### Screening crystals of space group Pm-3m for a specified Young's modulus

Which of these 13 crystals of space group Pm-3m reaches a Young's modulus of 17.9 GPa, within 3.0 GPa? Candidates are calculated singly with PET-OMAD-S in UPET 0.3.1.

Start from mean nearest-neighbour distance, known for each candidate from earlier calculations.

```
candidate	mean nearest-neighbour distance (Å)
La4PSe3	3.0074
K4HCl3	3.0812
Rb4Br3Cl	3.3888
Y4Bi3As	3.0628
La4P3N	2.9253
Nb3MoN4	2.1803
Pb4Se3S	3.0287
K8TeSe3	3.3296
Pb4TeS3	3.0380
Ni3PtSi8	2.3616
K4H3Cl	2.9572
Ca3PbSe4	2.9710
Mg8Ge3Sn	2.7844
```

For crystals of space group Pm-3m, earlier results show that those with a larger mean nearest-neighbour distance mostly have a lower Young's modulus, so the choice follows mean nearest-neighbour distance.

First, La4PSe3. Its Young's modulus comes out as 59.0 GPa.

To bring the value down, we choose a larger mean nearest-neighbour distance. K4HCl3 has 3.0812 Å and gives 25.7 GPa.

Too high, so the next pick has a larger mean nearest-neighbour distance: K8TeSe3, 3.3296 Å, giving 20.6 GPa.

So K8TeSe3 is the crystal sought: 20.6 GPa, found after three runs.